### Search among crystals of space group P-3m1 for a specified volume per atom

This section describes a search among 11 crystals of space group P-3m1 for a volume per atom of 24.786 Å³ (tolerance 0.700 Å³). Candidates were calculated sequentially with PET-OMat-S in UPET 0.3.1. The candidates and their known mean atomic mass are as follows.

```json
[
  {"candidate": "Mn2Fe", "mean atomic mass (u)": 55.2},
  {"candidate": "Cr5Te8", "mean atomic mass (u)": 98.5},
  {"candidate": "Mg2CdN2", "mean atomic mass (u)": 37.8},
  {"candidate": "TlIr2Ge2", "mean atomic mass (u)": 146.8},
  {"candidate": "NaLiHg2Te2", "mean atomic mass (u)": 114.4},
  {"candidate": "ZrHf2WN4", "mean atomic mass (u)": 86.0},
  {"candidate": "Al2HgC2", "mean atomic mass (u)": 55.7},
  {"candidate": "Pb3Te2Se", "mean atomic mass (u)": 159.3},
  {"candidate": "SrMg2SnH8", "mean atomic mass (u)": 21.9},
  {"candidate": "YAl2Si2", "mean atomic mass (u)": 39.8},
  {"candidate": "Y2SO2", "mean atomic mass (u)": 48.4}
]
```

The choice of the next candidate draws on earlier results for crystals of space group P-3m1, in which a higher mean atomic mass was mostly accompanied by a larger volume per atom.

1. The calculation for YAl2Si2, the first candidate, gives 20.146 Å³.
2. The result is under the target, so we moved to Al2HgC2, a crystal with a higher mean atomic mass (55.7 u). Its value is 13.669 Å³.
3. For Al2HgC2, the value departs from the target instead of approaching it. The mean atomic mass alone therefore does not account for the trend. Since the result is too low, a candidate with a higher mean atomic mass was selected, namely NaLiHg2Te2 (114.4 u), which gives 28.113 Å³.
4. The last two results, connected by a straight line, point to a mean atomic mass of around 100.9 u. Of those remaining, Cr5Te8 lies nearest at 98.5 u and yields 25.167 Å³.

This crystal is therefore the one sought, and the search ends here.